This search looks for the share of K replaced by Na that brings the lattice parameter c of KCuMoN2 (P-4m2) to 6.0216 Å within 0.0300 Å. All runs use PBE in VASP. At present, the calculations can be carried out at 0, 25, 50, 75 and 100 % only.

The first run, at 75 %, gives 5.8614 Å. Since the value is too low and a single run gives no direction, 50 % is tried next, with a result of 6.0236 Å. With this result inside the tolerance, no further runs are needed. By interpolation, the value would be exactly 6.0216 Å at about 50.3 %.